## ZrHf2TiO8 (P-42m): density as a function of biaxial strain in the (001) plane

This entry seeks the biaxial strain in the (001) plane at which ZrHf2TiO8 (P-42m) has a density of 8.392 g/cm³. A deviation of 0.008 g/cm³ is accepted. The runs use LDA in VASP 6.6.1. Each run must use one of the settings -1.5, -1, -0.5 and 0 %.

Starting at -1 % gives a value of 8.448 g/cm³. The value so far is too high. It is known that stretching a crystal usually lowers its density. The next setting is chosen on the side this points to. That setting is 0 %. It gives 8.337 g/cm³.

Drawing a straight line through the last two results gives about -0.50 %. The closest setting available is -0.5 %. It yields 8.394 g/cm³. This lies within the tolerance, and the search ends.

The table below lists all runs in the order in which they were made.

```
strain (%)  density (g/cm³)
-1                    8.448
0                     8.337
-0.5                  8.394
```